# A search over the biaxial strain in the (0001) plane for a desired mean nearest-neighbour distance in Ga2SbAs (P3m1)

At which biaxial strain in the (0001) plane does the mean nearest-neighbour distance of Ga2SbAs (P3m1) come to 2.5262 Å, within a tolerance of 0.0020 Å? Calculations with PBE+D3(BJ), carried out in VASP 6.6.1, are used to answer this. Runs were possible at 0, +1, +2 and +3 % only, and the discussion below is confined to these settings.

As a starting point, the calculation at 0 % gives 2.5151 Å.

At +1 %, the calculation gives 2.5257 Å. This setting was selected because the preceding value was too low and because stretching a crystal usually moves its atoms apart. As this value is within the tolerance of the target, the search is concluded, having required two runs in total.